## The volume per atom of KMgH3 (cubic perovskite) as a function of strain along [111] under uniaxial stress

Calculations with PBEsol in SIESTA 5.4.2 are used to answer one question: at which strain along [111] under uniaxial stress does KMgH3 (cubic perovskite) reach a volume per atom of 12.743 Å³, within 0.010 Å³? Only a fixed set of settings can be run: -2.25, -1.5, -0.75 and 0 %.

We start at −0.75 %. The result is 12.812 Å³. Here the result is too high. Since stretching a crystal usually gives it more volume, we can tell where to look rather than guess. The next run uses −1.5 %, and it yields 12.738 Å³. This is within the tolerance of the target, so the search ends after two runs. For exactly 12.743 Å³, interpolation between the runs suggests a setting of about −1.449 %.